The question here is which pressure sets the volume per atom of NiPtSi (half-Heusler) to 13.29 Å³, within 0.03 Å³, and we answer it with LDA calculations in Quantum ESPRESSO 7.5. The available settings are 0, 2.5, 5 and 10 GPa, and no others.

The search begins at 0 GPa, where the result is 13.88 Å³. The value so far is too high. Since pressure lowers the volume per atom, the next run moves to 2.5 GPa, which gives 13.72 Å³.

From a linear estimate through the last two runs, the target lies at about 9.2 GPa. The closest setting we can use is 10 GPa, which gives 13.30 Å³. This lies within the tolerance of the target, so the search ends.